This search looked for an effective electron mass of 0.443 mₑ, within 0.040 mₑ, among 16 crystals of four elements. The effective electron mass was computed candidate by candidate with r2SCAN in VASP 6.6.1.

The table below records the minimum direct gap of each candidate, taken from earlier calculations.

| candidate | minimum direct gap (eV) |
|---|---|
| Ba3CaNb2O9 (P6_3/mmc) | 3.7 |
| ScAl2B5P8 (Cm) | 0.6 |
| ZnCd2Hg2Te5 (R3m) | 0.4 |
| ZrSn2Pb3O9 (Cmmm) | 3.1 |
| Ba2BiSbO6 (Fm-3m) | 3.3 |
| TiTeH2O6 (R-3) | 3.0 |
| Ba3AlPO7 (P6_3mc) | 3.8 |
| Ca3HfTiO7 (I4mm) | 2.6 |
| Mg2Pb2Te3Se (Fmm2) | 1.5 |
| NaLaGe2O6 (I-42m) | 1.9 |
| ScIn3Bi2N6 (C2) | 0.8 |
| Al4GaAs3N2 (I-4m2) | 1.4 |
| ScAlCd4O7 (P6_3/mmc) | 0.9 |
| ScInCu2S4 (P222_1) | 1.2 |
| AlCuSeS (Cc) | 1.9 |
| Cs2NaBiBr6 (Fm-3m) | 3.7 |

The search drew on earlier results for crystals of four elements, in which a larger minimum direct gap mostly coincided with a larger effective electron mass. For ScAlCd4O7, the first candidate, the result was 0.242 mₑ. Too low. A larger minimum direct gap was sought, and Mg2Pb2Te3Se, at 1.5 eV, gave 0.424 mₑ. With this result inside the tolerance, the crystal was identified and no further candidates were examined. The search used two runs.